I want the share of Mg replaced by Zn at which the density of Mg4Te2SeS (Pm) reaches 3.410 g/cm³, within 0.100 g/cm³. I calculate it with PBEsol in VASP. I can only run the calculation at 0, 25, 50, 75 and 100 %.

I start at 100 %. It gives 5.385 g/cm³.

Since the first run sat at an extreme setting and gave too high a value, only one direction is left to search. The next run used 50 %. It gave 4.312 g/cm³.

A linear estimate gives about 8 %. I take 0 %, the nearest setting, and get 3.377 g/cm³.

This is close enough to 3.410 g/cm³. The search ends after three runs.